The question here is which biaxial strain in the (0001) plane gives YAlO3 (P3m1) an electronic permittivity of 4.04, within 0.01. It is answered by a series of PBEsol calculations in VASP 6.6.1. Calculations are available only at the settings -1, 0, +1 and +2 %.

A first calculation at 0 % gives a value of 4.09. Since the result is too high and its dependence on the setting is not yet known, a second calculation is made at -1 %, giving 4.04. That result is within the tolerance, and the search is complete after two runs.